The task is to find a crystal with an effective hole mass of 0.651 mₑ, within 0.030 mₑ, among 8 crystals that contain calcium. Each candidate is calculated separately with vdW-DF-C09 in SIESTA.

The band gap of each candidate has been calculated before. The table that follows reports these results.

| candidate | band gap (eV) |
|---|---|
| Ca2ZnWO6 (P2_1/c) | 3.11 |
| Ca2TiGeN4 (I-4) | 2.67 |
| CaGe4S5 (I4/mmm) | 0.34 |
| Sr4Ca4Ge3Sn (Pm) | 0.38 |
| Ca2SO (P4/mmm) | 2.18 |
| CaZn2CdO4 (Amm2) | 0.86 |
| SrCaZnWO6 (Pc) | 3.08 |
| SrCaTiSnO6 (Pmmm) | 2.94 |

Earlier work on crystals that contain calcium shows a common tendency. Those with the larger band gap mostly also have the larger effective hole mass. The next candidate is chosen with this in mind.

1. A first calculation for Sr4Ca4Ge3Sn gives an effective hole mass of 0.361 mₑ.
2. Since the value is too low, the next candidate should have a larger band gap. For CaZn2CdO4 (0.86 eV), the result is 0.642 mₑ.

The tolerance is satisfied. The search ends with this crystal.